## Finding the pressure that gives Si2Ge (Imm2) the wanted lattice parameter b

We look for the pressure at which Si2Ge (Imm2) has a lattice parameter b of 11.6486 Å, within 0.0040 Å, and run r2SCAN calculations in VASP 6.6.1 to find it. We can run the calculations only at 0, 0.5, 1 and 2 GPa.

Starting at 2 GPa, we obtain 11.5988 Å. So far the result is too low. We know that pressure usually shortens the lattice parameters, so the next run uses 0.5 GPa and gives 11.6606 Å. The linear estimate from the last two runs points to about 0.79 GPa, so we run the nearest setting, 1 GPa, and get 11.6395 Å. Our runs at 0.5 GPa and 1 GPa enclose 11.6486 Å, but both miss it by more than the tolerance, and no setting lies between them. We therefore report 1 GPa as the closest, with 11.6395 Å. A linear estimate places 11.6486 Å at about 0.78 GPa.